Target: a maximum zone-centre phonon frequency without LO shift of 156.0 cm⁻¹ within 6.0 cm⁻¹, among 8 crystals of the CsCl type. Each candidate is calculated in turn with PBE in CP2K 2026.2. The table lists the mean nearest-neighbour distance of each candidate, as obtained in earlier calculations.

| candidate | mean nearest-neighbour distance (Å) |
|---|---|
| YHg | 3.23 |
| AlPt | 2.67 |
| TaMo | 2.80 |
| AlNi | 2.50 |
| AlPd | 2.67 |
| AlCu | 2.60 |
| AuW | 2.79 |
| ScAg | 2.98 |

For crystals of the CsCl type, earlier results link a larger mean nearest-neighbour distance mostly to a lower maximum zone-centre phonon frequency without LO shift. The search uses this to choose candidates. For YHg, the first candidate, the maximum zone-centre phonon frequency without LO shift is 90.4 cm⁻¹. Too low, hence a smaller mean nearest-neighbour distance. ScAg, at 2.98 Å, gives 158.3 cm⁻¹. This crystal meets the target 156.0 cm⁻¹ within the tolerance and ends the search after two runs.